Candidates from crystals of space group Cm with a prescribed effective hole mass

Which of 8 crystals of space group Cm has an effective hole mass of 0.5 mₑ within 0.1 mₑ? To answer this, candidates were calculated one after another using TPSS as implemented in VASP 6.6.1. The crystal structures had previously been relaxed with r2SCAN.

The minimum direct gap of each candidate, as known from earlier calculations, is listed in the table below.

<table>
<tr><th>candidate</th><th>minimum direct gap (eV)</th></tr>
<tr><td>Si7SnC8</td><td>1.623</td></tr>
<tr><td>Sc2Al3InN6</td><td>2.075</td></tr>
<tr><td>AlGa5As2P4</td><td>1.464</td></tr>
<tr><td>MgZnCd2Se4</td><td>1.253</td></tr>
<tr><td>Al3InO6</td><td>3.635</td></tr>
<tr><td>MgZnCd2S4</td><td>1.845</td></tr>
<tr><td>Si7GeC8</td><td>2.225</td></tr>
<tr><td>MgZnCd2Te4</td><td>1.312</td></tr>
</table>

Previous results for crystals of space group Cm show a general tendency for the effective hole mass to be larger when the minimum direct gap is larger, and candidates were chosen with this in mind. The calculation for Sc2Al3InN6, the first candidate, gives 0.7 mₑ. This is too high, so a crystal with a smaller minimum direct gap was chosen next: MgZnCd2S4, with a minimum direct gap of 1.845 eV. It gives 0.5 mₑ. This crystal is therefore the one sought, and the search ends here.